The pressure is varied for NiCu (R-3m). The aim is a Fermi velocity of 4.021 ×10⁵ m/s, with a tolerance of 0.006 ×10⁵ m/s. VASP computes each run with rev-vdW-DF2. The crystal structures were relaxed beforehand with PBEsol. We can run the calculation at 0, 2, 4 and 6 GPa, and at no other setting.

At 6 GPa, the first run yields 4.058 ×10⁵ m/s. An extreme setting was tried first. The value there is too high. Only one direction is left open. Setting 4 GPa is run next. It yields 4.022 ×10⁵ m/s. The target of 4.021 ×10⁵ m/s is met within the tolerance. The search stops here.